Target: a mean nearest-neighbour distance of 1.9173 Å ± 0.0020 Å for MgZnO2 (R3m), by adjusting the thickness of a film with (11-20) faces. Calculations: PET-OMat-S+D3(BJ), UPET. Runs are restricted to 4.9, 6.5, 8.1 and 9.7 Å, and no other settings can be requested.

At 9.7 Å, the calculation gives 1.9366 Å. 6.5 Å is tried next and gives 1.9165 Å. It was the only direction left, because the first run used an extreme setting and its value was too high. That is close enough to the target of 1.9173 Å, and no further runs are needed.